The aim is to find the pressure that brings the band gap of ZrHfC2O8 (I-4m2) to 4.247 eV, with a tolerance of 0.006 eV. Runs were done with PBE in SIESTA. Prior to these calculations, the geometries were relaxed using another method, PBEsol. Calculations can be carried out at 0, 1.5, 3 and 6 GPa only.

The first run, at 0 GPa, gives 4.217 eV. The first run was made at an extreme of the available settings, and its result was too low. Only settings on one side therefore remain, so 3 GPa was tried next. This gave 4.276 eV.

The linear estimate based on the last two points is about 1.5 GPa. Since 1.5 GPa is the nearest setting that can be used, it was run next and yields 4.247 eV. The result is close enough to the target of 4.247 eV, and three runs were needed in total.